Target: a formation energy of -3.1584 eV/atom, within 0.1000 eV/atom, for one of 14 crystals of space group C2/m. Calculations are done one at a time with MACE-MPA-0 in MACE.

Earlier calculations give the mean nearest-neighbour distance of each candidate:

```
candidate	mean nearest-neighbour distance (Å)
Ni4Pt	2.4966
Y2HfTiO7	1.9688
Ca4RhIrO8	2.0886
Ta3NbO8	2.0120
K2TlBi3S6	2.9557
Ta3Nb4N7	2.1526
Zr3Nb2O10	2.1877
Pd3Pt2	2.7864
Ni3Bi4	2.7414
TiNbN2	2.1235
W3MoSi8	2.6089
KHf2TiO6	2.0703
Zr5VN6	2.2377
Sb4TeSeO4	2.3601
```

Choice of candidate uses a trend from earlier results: among crystals of space group C2/m, those with a larger mean nearest-neighbour distance mostly have a higher formation energy. Beginning with Ni3Bi4 gives 0.0054 eV/atom. Since the value is too high, a crystal with a smaller mean nearest-neighbour distance is chosen next. This is Y2HfTiO7, with 1.9688 Å, and it gives -3.5840 eV/atom. Linear estimate: target at a mean nearest-neighbour distance near 2.0604 Å. Of the remaining candidates, KHf2TiO6 at 2.0703 Å comes closest. Result: -3.1234 eV/atom. It meets the target of -3.1584 eV/atom. This is the crystal sought.